Task: find the pressure at which the mean nearest-neighbour distance of VSi5C6 (P-4m2) reaches 1.8894 Å, within 0.0010 Å. Each run calculates the mean nearest-neighbour distance with PBEsol in Quantum ESPRESSO. Calculations can be run at 0, 2.5, 5, 7.5 and 10 GPa and at no other settings.

The first run, at 5 GPa, gives 1.8754 Å.

It is known that pressure usually brings the atoms closer together. As the value so far is too low, 0 GPa is chosen next and yields 1.8893 Å. That is close enough to 1.8894 Å, and no further runs are made.